Selection from crystals of four elements by maximum zone-centre phonon frequency without LO shift

To identify which of 11 crystals of four elements reaches a maximum zone-centre phonon frequency without LO shift of 203.4 cm⁻¹ within 20.0 cm⁻¹, the maximum zone-centre phonon frequency without LO shift is calculated candidate by candidate with MACE-MPA-0 as implemented in MACE 0.3.16.

The following table lists the candidates together with their mean nearest-neighbour distance, taken from earlier calculations.

```
candidate            mean nearest-neighbour distance (Å)
Co2PdIrSi8 (P4/mmm)                               2.3495
LiNbNCl (P-6m2)                                   2.3150
Ca2Hf3PbO9 (P4/mmm)                               2.2165
BaCa2PbSe (P4/mmm)                                3.0817
CoRuSiGe (Pmn2_1)                                 2.3789
SrSn2PbO6 (Fm-3m)                                 2.2262
TiNbVN3 (Imm2)                                    2.0933
TiNb2WO8 (Pm)                                     2.0085
Ba2TaAsO6 (P4/mmm)                                2.1914
BaSrZr2O6 (R3m)                                   2.2403
BaZrAl2O6 (P4/mmm)                                2.0197
```

Earlier results for crystals of four elements show that those with a larger mean nearest-neighbour distance mostly have a lower maximum zone-centre phonon frequency without LO shift. This trend was used to guide the choice of candidates. The first crystal examined is Co2PdIrSi8, and its maximum zone-centre phonon frequency without LO shift is 348.4 cm⁻¹. The result lies above the target. Accordingly, CoRuSiGe, whose mean nearest-neighbour distance of 2.3789 Å is larger, is calculated next and gives 405.3 cm⁻¹. For CoRuSiGe, the result departs from the target rather than approaching it, which shows that the mean nearest-neighbour distance does not fully determine the outcome. The search proceeds. To lower the result, a crystal with a larger mean nearest-neighbour distance is selected: BaCa2PbSe (3.0817 Å). Its calculation yields 214.3 cm⁻¹. The target of 203.4 cm⁻¹ is reached within the tolerance, and the search was completed after three runs with this crystal.